Goal: find which of 9 crystals with the half-Heusler structure has a bulk modulus of 50.23 GPa, within 5.00 GPa. Candidates are calculated one at a time with PET-OMat-S in UPET 0.3.1.

For each candidate, the mean nearest-neighbour distance from earlier calculations is listed below.

| candidate | mean nearest-neighbour distance (Å) |
|---|---|
| CuPtIr | 2.49 |
| InAuSn | 2.92 |
| MnCoAs | 2.39 |
| YPdBi | 2.92 |
| CoPtSi | 2.39 |
| GdNiSb | 2.77 |
| NiMoSi | 2.42 |
| LuPdSb | 2.82 |
| TaNiSi | 2.45 |

Earlier results for crystals with the half-Heusler structure show that those with a larger mean nearest-neighbour distance mostly have a lower bulk modulus. This guides the choice.

The first calculation, for CoPtSi, gives 193.18 GPa.

Since the value is too high, we pick InAuSn, whose mean nearest-neighbour distance is larger at 2.92 Å. The result is 50.70 GPa.

With the target, 50.23 GPa, met, this is the crystal sought. The search ends after two runs.